For In5As4N (R3m), the shear strain between [0001] and [1-100] is varied until the mean nearest-neighbour distance comes to 2.4913 Å within 0.0005 Å, with each run calculated by r2SCAN in the unnamed code. For now, the runs are limited to the settings 0, +2.25, +4.5 and +6.75 %.

At +6.75 %, the first result is 2.4881 Å.

Too low at the extreme setting means the remaining settings are all on one side. The next run uses +4.5 % and returns 2.4914 Å.

This lies within the tolerance, so the search ends here.

An interpolation between the runs gives about +4.57 % for exactly 2.4913 Å.